### GaAgTe2 (I-42d): finding the pressure that gives a chosen lattice parameter a

The question here is at which pressure the lattice parameter a of GaAgTe2 (I-42d) reaches 6.3447 Å, within 0.0040 Å. We answer it with MACE-MPA-0+D3(BJ) calculations in MACE. We were able to run the calculations at 0, 0.5, 1 and 2 GPa, and at no other settings.

Starting at 0.5 GPa, we obtain 6.3365 Å.

With the value too low, the choice of the next setting follows from the fact that pressure usually shortens the lattice parameters. Accordingly, 0 GPa is tried next, and it yields 6.3567 Å.

The target of 6.3447 Å lies between the results for 0 GPa and 0.5 GPa. These are neighbouring settings, and neither is within the tolerance, so the search stops without a match. Of the two, 0.5 GPa is closer, at 6.3365 Å. Drawing a straight line between the results, the target would be reached at about 0.30 GPa.